# Adjusting pressure to reach a target density in La3YAl4O12 (Im-3m)

This search looks for the pressure that brings the density of La3YAl4O12 (Im-3m) to 6.28 g/cm³ within 0.02 g/cm³. All runs use PET-OMat-S in UPET. We can run the calculations at 0, 3, 6 and 12 GPa, and at no other settings.

Starting at 12 GPa, the calculation gives 6.51 g/cm³. So far the result is too high. It is known that pressure raises the density. Following this, the search moves to 3 GPa and obtains 6.25 g/cm³.

The target lies between the results at 3 GPa and 12 GPa, so the next run is at 6 GPa, in between. It gives 6.34 g/cm³. Neither 3 GPa nor 6 GPa is close enough, although these neighbouring settings give results on either side of 6.28 g/cm³. Of the two, 3 GPa is closer, at 6.25 g/cm³. A linear estimate between them reaches the target at roughly 4.0 GPa.